Calculations with PBEsol in GPAW are used to find, among 11 crystals that contain cadmium, one with a formation energy of -3.066 eV/atom within 0.060 eV/atom. Each calculation treats a single candidate.

For all candidates the mean atomic mass is available in advance. It is listed below.

| candidate | mean atomic mass (u) |
|---|---|
| CdS (P4_2/mnm) | 72.2 |
| CaCdF4 (C2/m) | 38.1 |
| LiCdAg6 (P4/mmm) | 95.8 |
| RbYCdN2 (Ima2) | 63.0 |
| Cd2PbSeS2 (P3m1) | 95.9 |
| Cd4Hg2Se3S3 (P3m1) | 98.7 |
| Zn2Cd2Ge3SnO12 (R3) | 44.2 |
| Cd3HgS4 (P3m1) | 83.3 |
| MgZn3CdO5 (Cm) | 41.3 |
| Mn2Cd3Ni (P4/mmm) | 84.3 |
| Li2InCd (F-43m) | 60.3 |

Within crystals that contain cadmium, those with a higher mean atomic mass have in earlier results mostly shown a higher formation energy. The next candidate is chosen with this in mind. The first calculation, for Mn2Cd3Ni, yields a formation energy of 0.252 eV/atom. Since the value is too high, the search moves to a lower mean atomic mass and takes CaCdF4 (38.1 u), which yields -3.046 eV/atom. The crystal thus meets the target of -3.066 eV/atom, and no further candidate is examined.